# Looking through phosphorus-doped crystals for a given substitution energy

Among 11 phosphorus-doped crystals, I searched for one with a substitution energy of 1.84 eV, to within 0.03 eV, calculating candidates one by one with MACE-MPA-0+D3(BJ) in MACE 0.3.16.

Below is the change in volume per atom of each candidate, taken from earlier calculations.

| candidate | crystal structure | defect | change in volume (%) |
|---|---|---|---|
| WMoSe2S2 | P3m1 | P-doped, cell of 24 atoms | -1.8 |
| SiS2 | Ibam | P-doped, cell of 36 atoms | 0.5 |
| Hf4TeSe7 | Pm | P-doped, cell of 24 atoms | -0.8 |
| BiSbTe2Se | R3m | P-doped, cell of 35 atoms | -1.1 |
| Mo4Se5S3 | P3m1 | P-doped, cell of 36 atoms | -0.5 |
| MoSe2 | P6_3/mmc | P-doped, cell of 24 atoms | -1.0 |
| Mg2ZnCdO4 | P4mm | P-doped, cell of 32 atoms | 5.0 |
| Ga3InTeSe3 | P3m1 | P-doped, cell of 32 atoms | -0.3 |
| GeC | P3m1 | P-doped, cell of 30 atoms | 3.5 |
| Mo4TeSe5S2 | P3m1 | P-doped, cell of 36 atoms | -0.1 |
| MoTeSe | P-6m2 | P-doped, cell of 24 atoms | -0.9 |

Earlier results for phosphorus-doped crystals show that those with a larger change in volume per atom mostly have a higher substitution energy. I use this to guide the choice.

I start with P-doped Hf4TeSe7, which gives 1.70 eV. That is too low, so I take a crystal with a larger change in volume per atom: P-doped Mo4Se5S3, with -0.5 %. It gives 1.47 eV. The rule of thumb fails for P-doped Mo4Se5S3: the result moved away from the target. Clearly the change in volume per atom is not all that matters. I keep searching. To bring the value up I go to a larger change in volume per atom: P-doped SiS2 at 0.5 % gives 1.82 eV. That matches the target of 1.84 eV, so the search ends here after three runs.